Our aim is a crystal with a cohesive energy of 4.012 eV/atom, within 0.060 eV/atom, among 10 crystals that contain magnesium. We calculate candidates one after the other with r2SCAN in VASP. A relaxation with AFQMC provides the crystal structures for these calculations.

Each candidate comes with a known mean atomic mass, listed below.

<table>
<tr><th>candidate</th><th>structure</th><th>mean atomic mass (u)</th></tr>
<tr><td>MgO</td><td>zinc blende</td><td>20</td></tr>
<tr><td>MgBeC</td><td>half-Heusler</td><td>15</td></tr>
<tr><td>MgO</td><td>CsCl type</td><td>20</td></tr>
<tr><td>MgSe</td><td>rock salt</td><td>52</td></tr>
<tr><td>MgTe</td><td>rock salt</td><td>76</td></tr>
<tr><td>MgS</td><td>zinc blende</td><td>28</td></tr>
<tr><td>MgS</td><td>rock salt</td><td>28</td></tr>
<tr><td>MgO</td><td>rock salt</td><td>20</td></tr>
<tr><td>MgSe</td><td>zinc blende</td><td>52</td></tr>
<tr><td>Mg2C</td><td>antifluorite</td><td>20</td></tr>
</table>

Earlier results for crystals that contain magnesium show that those with a higher mean atomic mass mostly have a lower cohesive energy, and this guides the choice.

1. For MgO (CsCl type), the first candidate, we get 4.435 eV/atom.
2. Too high. We therefore turn to MgS (zinc blende), whose mean atomic mass is higher at 28 u, and obtain 3.987 eV/atom.

The result identifies this crystal as the one sought, which completes the search.